# Finding the biaxial strain in the (001) plane that gives TiCu2Au (P4/mmm) the mean nearest-neighbour distance I want

The aim is to locate the biaxial strain in the (001) plane for which the mean nearest-neighbour distance of TiCu2Au (P4/mmm) comes to 2.6561 Å within 0.0010 Å, using MACE-MPA-0 in MACE. Only -3, -2, -1 and 0 % are available as settings for the runs.

The first run, at −1 %, gives 2.6464 Å. Because stretching a crystal usually moves its atoms apart, a result that is too low points toward 0 %. Running that setting gives 2.6555 Å. That is within the tolerance of the target, so the search stops here.